# Finding the biaxial strain in the (001) plane that gives K3SiF7 (P4/mbm) a chosen band gap

The question is which biaxial strain in the (001) plane brings the band gap of K3SiF7 (P4/mbm) to 6.413 eV, within 0.006 eV. Runs with vdW-DF-C09 in SIESTA 5.4.2 are used to find it. The geometries used here come from an earlier relaxation with r2SCAN. The search is restricted to -2.25, -1.5, -0.75 and 0 %, since runs are possible at these settings alone.

At -0.75 %, the result is 6.330 eV. The result lies below the target. To find the direction, a second run follows at -2.25 %, giving 6.415 eV.

This result lies within the tolerance, so the search ends here. The setting for exactly 6.413 eV, interpolated between the runs, is about -2.215 %.